This entry records the search for the biaxial strain in the plane normal to [001] at which the shortest interatomic distance of HfSi (Pnma) reaches 2.509 Å, within 0.004 Å. Each run is a PBE calculation performed in the unnamed plane-wave code. Calculations are available only at the following settings: -2.92, -2.01, 0 and +2.27 %.

A first calculation at 0 % returns 2.474 Å. So far the result is too low. It is known that stretching a crystal usually moves its atoms apart. The search therefore moves to +2.27 %, which yields 2.510 Å. The deviation from the target is within the tolerance, and the search stops here. If the runs are interpolated, a value of precisely 2.509 Å corresponds to a setting of approximately +2.207 %.